Finding the right density among crystals that contain cobalt

To find which of 11 crystals that contain cobalt reached a density of 13.31 g/cm³, within 0.30 g/cm³, candidates were calculated singly with PET-OMat-S in UPET 0.3.1.

For each candidate, the mean atomic mass was known beforehand:

| candidate | mean atomic mass (u) |
|---|---|
| Co2W (I4/mmm) | 100.57 |
| Ti6CoNi2W3 (Cmmm) | 84.59 |
| MnFe2Co (P2/m) | 56.39 |
| Al5Co2 (C2/m) | 36.11 |
| Co2NiPt (P4mm) | 92.91 |
| TiCoAg2 (P4mm) | 80.64 |
| FeCo3 (C2/m) | 58.16 |
| MnCo6O8 (Fm-3m) | 35.77 |
| MnFe3Co4B4 (Amm2) | 41.79 |
| AlCoCu (P3m1) | 49.82 |
| Mn2CoPdSb2 (R3m) | 86.46 |

Previous calculations on crystals that contain cobalt had shown a tendency for the density to be higher when the mean atomic mass was higher. That tendency guided which candidate came next.

The first candidate was MnFe3Co4B4, with a density of 7.87 g/cm³. Since the value was below the target, Co2NiPt was tried next, with a higher mean atomic mass of 92.91 u. The result was 12.59 g/cm³. The result fell short, so a crystal with a higher mean atomic mass came next. Co2W, at 100.57 u, gave 13.39 g/cm³. That was close enough to 13.31 g/cm³, so this crystal was the one the search had been looking for. It took three runs.